# Matching a wanted surface energy across films that contain phosphorus

Among 12 films that contain phosphorus, the aim is to find a crystal with a surface energy of 0.53 J/m², within 0.01 J/m². Each candidate is calculated in turn, using MACE-MPA-0+D3(BJ) in MACE 0.3.16.

The table below lists the mean nearest-neighbour distance of each candidate, as known from earlier calculations.

```
candidate         crystal structure    film  mean nearest-neighbour distance (Å)
In4AsP3(11-20)                  R3m   6.3 Å                               2.5402
Al3As2P(010)                   Imm2  11.9 Å                               2.3765
Al2In2PN3(010)                   Cm   3.5 Å                               1.9316
Al2SbP(11-20)                  P3m1  10.2 Å                               2.4127
In5As3P2(11-20)                 R3m   8.5 Å                               2.5802
In3AsPN(010)                     Cm   4.0 Å                               2.2467
Al5GaAs4P2(010)                  Cm  12.0 Å                               2.3742
GaPO4(100)                      I-4   9.9 Å                               1.5945
Al3P2N(11-20)                  P3m1   3.6 Å                               2.0757
Al4GaSb4P(11-20)                R3m   6.4 Å                               2.5385
Ga2AsP(010)                      Cm   5.9 Å                               2.3574
BaPSe3(010)                  P2_1/c  16.3 Å                               2.4304
```

In earlier results for films that contain phosphorus, crystals whose mean nearest-neighbour distance is larger mostly have a surface energy that is lower, which serves as a guide for the selection.

The search starts with In3AsPN(010), and the calculation gives 0.66 J/m². With the last result too high, BaPSe3(010) is chosen next for its larger mean nearest-neighbour distance of 2.4304 Å. Its calculation gives 0.54 J/m². The result matches the target of 0.53 J/m² within the tolerance, so the search stops with this crystal.